### The hunt through crystals that contain tin for a given formation energy

To find which of 13 crystals that contain tin reaches a formation energy of −2.516 eV/atom, to within 0.100 eV/atom, the candidates go through LAK calculations in VASP one at a time. Earlier calculations give the volume per atom of each candidate, as listed below.

| candidate | structure | volume per atom (Å³) |
|---|---|---|
| Mg2TiSnO6 | Pmm2 | 13.4 |
| Na2WSnO6 | R-3 | 11.8 |
| KYSn2O6 | Amm2 | 13.4 |
| Ti2SnPb3O9 | Cm | 13.4 |
| Zr2SnPb3O9 | Cm | 14.8 |
| Si3Ge5Sn2 | Imm2 | 25.2 |
| HfNiSn | half-Heusler | 19.5 |
| SrSn2PbO6 | P-6m2 | 15.5 |
| SiGe2Sn | I-42d | 25.9 |
| SiSn2C | P-4m2 | 22.2 |
| SiSn | NiAs type | 23.3 |
| InAu6Sn | P4/mmm | 20.5 |
| HfSi2SnO8 | Immm | 10.1 |

Within crystals that contain tin, earlier results link a larger volume per atom to a higher formation energy in most cases. That link steers the choice.

The search starts with Si3Ge5Sn2, whose formation energy turns out to be 0.083 eV/atom. Since the result is too high, the search turns to Zr2SnPb3O9, whose volume per atom is smaller at 14.8 Å³. Its result is −2.471 eV/atom. That matches the target of −2.516 eV/atom within the tolerance, so the search ends with this crystal.